## Which pressure gives the target band gap for Ti2GePbO6 (P4/mmm)

I wanted to find the pressure at which Ti2GePbO6 (P4/mmm) had a band gap of 1.709 eV, to within 0.007 eV, and ran LDA calculations in SIESTA to find it. All structures had been relaxed with PBEsol first, and the calculations here were done on those. The set of settings open to calculation was 0, 5, 10 and 20 GPa, and nothing else.

The starting point was 0 GPa, and the run there gave 1.767 eV. The result from the first run, made at an end setting, was too high. Because no setting existed past that end, the search could only continue in one direction, and 10 GPa gave 1.706 eV.

That matched the target of 1.709 eV within the tolerance, so I stopped. Between the runs, an interpolation put the exact value of 1.709 eV at around 9.51 GPa.